# Density of AlB2N3 (P6_3/mmc) as a function of pressure, and where it meets the target

We want to know at which pressure the density of AlB2N3 (P6_3/mmc) comes to 2.345 g/cm³, give or take 0.020 g/cm³. The calculations were done with PBE+D3(BJ) in VASP. I should say that runs are possible at 0, 1.5, 3 and 6 GPa and at nothing in between.

The first run was at 0 GPa, with a result of 2.232 g/cm³. Up to now the value is too low. It is known that pressure raises the density. Following that, the search moves on to 3 GPa, where the result is 2.430 g/cm³. A linear estimate from the last two runs gives about 1.7 GPa. The next run was therefore at 1.5 GPa, the nearest available setting, with a result of 2.347 g/cm³. This result is close enough to 2.345 g/cm³, so no further runs are needed. The search took three runs in total.

Here are all the runs described above, in the order I made them.

| pressure (GPa) | density (g/cm³) |
|---|---|
| 0 | 2.232 |
| 3 | 2.430 |
| 1.5 | 2.347 |